**Crystals that contain lithium: search by density**

We search 13 crystals that contain lithium for one with a density of 1.57 g/cm³, within 0.20 g/cm³, and calculate each candidate in turn with PBE in GPAW 26.7.0. The following table gives the mean atomic mass, known in advance, for each candidate.

\begin{tabular}{lrr}
\hline
candidate & structure & mean atomic mass (u) \\
\hline
CaLi2Si & P4/mmm & 20.5 \\
LiO & P4\_2/mmc & 11.5 \\
SrLi3AlTe4 & P-43m & 71.8 \\
Li2SiPb & P6\_3/mmc & 62.3 \\
LiAlAg2 & P4/mmm & 62.4 \\
Li3Bi2PS6 & P-3m1 & 55.2 \\
LiAg2 & P-3m1 & 74.2 \\
LiCu & R-3m & 35.2 \\
LiGa2AgSi2 & P-3m1 & 51.7 \\
Li4RhH4 & I4/m & 15.0 \\
LiCuAgTeS3I & P1 & 66.1 \\
LiCuH2 & I-42d & 18.1 \\
NaLiHg & P-6m2 & 76.8 \\
\hline
\end{tabular}

Among crystals that contain lithium, a higher mean atomic mass mostly goes with a higher density, according to earlier results. This guides which candidate we try. We begin with SrLi3AlTe4 and obtain a density of 3.74 g/cm³. Since the value is too high, we try LiCu, which has a lower mean atomic mass (35.2 u). It gives 4.50 g/cm³. The result for LiCu moves away from the target, against the rule of thumb, so the mean atomic mass does not decide everything. We need a lower result, so we take LiO, with a lower mean atomic mass of 11.5 u. The calculation gives 1.72 g/cm³. This is the crystal we look for, and no further candidates are needed.